### Which of the crystals that contain arsenic has the wanted mean nearest-neighbour distance

Out of 11 crystals that contain arsenic, we want the one with a mean nearest-neighbour distance of 2.12 Å, within 0.03 Å. Calculations use r2SCAN in VASP and treat one candidate at a time. As a guide we use the mean atomic mass, known for all candidates and listed below.

```json
[
  {"candidate": "B3AsP2 (Cm)", "mean atomic mass (u)": 28.2},
  {"candidate": "Al2GaIn2Sb4As (C2)", "mean atomic mass (u)": 91.5},
  {"candidate": "Au3AsSe3 (R3c)", "mean atomic mass (u)": 129.0},
  {"candidate": "AgAsSe2 (R3m)", "mean atomic mass (u)": 85.2},
  {"candidate": "Al4Sb3As (Pm-3m)", "mean atomic mass (u)": 68.5},
  {"candidate": "AlGa2As2P (Pm)", "mean atomic mass (u)": 57.9},
  {"candidate": "RbLaAs (Imm2)", "mean atomic mass (u)": 99.8},
  {"candidate": "Al4SbAs3 (R3m)", "mean atomic mass (u)": 56.8},
  {"candidate": "GaAl3As4 (Amm2)", "mean atomic mass (u)": 56.3},
  {"candidate": "Al4As2PN (I-4)", "mean atomic mass (u)": 37.8},
  {"candidate": "RuAs (wurtzite)", "mean atomic mass (u)": 88.0}
]
```

For crystals that contain arsenic, earlier results suggest a simple rule: a higher mean atomic mass usually means a larger mean nearest-neighbour distance. We let this rule steer the search.

1. Our first candidate, RbLaAs, gives 3.13 Å.
2. That is too high, so the next candidate has a lower mean atomic mass: B3AsP2, with 28.2 u. It gives 1.97 Å.
3. Fitting a straight line to the last two results points to a mean atomic mass of about 37.5 u. The nearest candidate left is Al4As2PN with 37.8 u, and we find 2.13 Å.

The search ends here, since this is the crystal we wanted.